Tuning the volume per atom of InGaZnO4 (R3m) by biaxial strain in the (11-20) plane

At what biaxial strain in the (11-20) plane is the volume per atom of InGaZnO4 (R3m) equal to 11.35 Å³, within 0.02 Å³? We answer with PBEsol runs in Quantum ESPRESSO. Runs are possible only at -3, -2, -1 and 0 %.

The first run, at 0 %, gives 11.65 Å³. The value is too high. We know that stretching a crystal usually gives it more volume, so -1 % is the setting to try, and it yields 11.55 Å³. A linear estimate gives about -3.0 %. The nearest setting that can be run is -3 %. It gives 11.35 Å³. The result meets the target 11.35 Å³ within the tolerance, so no further run is needed.